### Finding the pressure at which HfTiO4 (Pmn2_1) reaches a target lattice parameter c

Sought: the pressure that brings the lattice parameter c of HfTiO4 (Pmn2_1) to 4.66 Å, within 0.01 Å. Each run uses PET-OMat-S in UPET. The available settings are 0, 5, 10 and 20 GPa. No other setting can be run.

A first run at 5 GPa yields 4.70 Å. It is known that pressure usually shortens the lattice parameters. Because the current value is too high, the next run used 10 GPa and obtained 4.66 Å. This is within the tolerance. The search is complete after two runs.